A survey of crystals of two elements in search of a wanted transverse speed of sound

Suppose we need a crystal with a transverse speed of sound of 1.55 km/s, within 0.05 km/s, from a set of 11 crystals of two elements. Calculations with GFN1-xTB in tblite are done for one candidate after another. The table below lists the volume per atom of each candidate, taken from earlier calculations.

| candidate | structure | volume per atom (Å³) |
|---|---|---|
| SiSn4 | R-3m | 31.409 |
| SiSn | P-6m2 | 27.406 |
| Nb7Au | Im-3m | 17.766 |
| Si3Sn5 | P3m1 | 29.124 |
| GeSn | P3m1 | 28.516 |
| ZrSe2 | Pa-3 | 23.375 |
| Nb7V | I4/mmm | 17.655 |
| Si5Sn3 | C2/c | 25.533 |
| NbW6 | C2/m | 16.771 |
| ZrS2 | fluorite | 20.406 |
| Ge5Sn7 | P3m1 | 29.632 |

Since earlier results for crystals of two elements show that a larger volume per atom mostly goes with a lower transverse speed of sound, this trend serves as a guide in the search.

1. The first candidate is ZrS2, and its transverse speed of sound comes out as 2.63 km/s.
2. Since the result is too high, we move to Ge5Sn7, whose volume per atom of 29.632 Å³ is larger. Its result is 1.53 km/s.

The result agrees with 1.55 km/s within the tolerance, so this is the crystal that was sought.